To identify which of 10 crystals that contain oxygen has an effective electron mass of 0.265 mₑ within 0.010 mₑ, we calculate the candidates one at a time with PBE+D3 in CP2K 2026.2. Before these calculations, the crystal structures are relaxed with PBE. For each candidate, the minimum direct gap is known from earlier calculations and appears in the table below.

| candidate | structure | minimum direct gap (eV) |
|---|---|---|
| AlGa3O6 | Cm | 2.525 |
| ZnSnO3 | R32 | 1.149 |
| MgSnO3 | R32 | 2.173 |
| CdSnO3 | R32 | 0.564 |
| CaGa4O7 | C2/c | 2.486 |
| AlInO3 | R3c | 2.301 |
| LiInO2 | R-3m | 2.338 |
| LaAlO3 | R-3c | 4.060 |
| AlBiO3 | R-3c | 2.555 |
| Li16Sb2N8O | R-3 | 2.615 |

For crystals that contain oxygen, earlier results link a larger minimum direct gap to a larger effective electron mass in most cases, which directs the search.

A first calculation for LaAlO3 gives 0.685 mₑ. The value exceeds the target, and we choose ZnSnO3, whose minimum direct gap is smaller at 1.149 eV. It gives 0.168 mₑ. Since the result is too low, the next candidate has a larger minimum direct gap. For MgSnO3 (2.173 eV), we obtain 0.247 mₑ. The last two results place the target at a minimum direct gap of about 2.406 eV on a straight line. Nearest among the remaining crystals is LiInO2 (2.338 eV), which gave 0.318 mₑ. This is too high, so we turn to a crystal with a smaller minimum direct gap: AlInO3, with 2.301 eV, gives 0.273 mₑ. AlInO3 meets the target with 0.273 mₑ, after five runs.